Effect of biaxial strain in the (001) plane on the minimum direct gap of GeSnO4 (P2_1/c)

The aim is to find the biaxial strain in the (001) plane at which the minimum direct gap of GeSnO4 (P2_1/c) reaches 0.976 eV, within 0.010 eV. This is determined by calculations with PBEsol in GPAW 26.7.0. Runs are restricted to the settings -1, -0.5, 0, +0.5 and +1 %.

The search begins at 0 %, where the result is 1.030 eV. Since the value is too high and its dependence on the setting is not yet known, a further run is made at -1 %. It gives 1.132 eV.

A straight line through the last two runs reaches the target at about +0.53 %. The nearest available setting, +0.5 %, gives 0.982 eV. The target of 0.976 eV is reached at +0.5 %, with a value of 0.982 eV. This completes the search after three runs.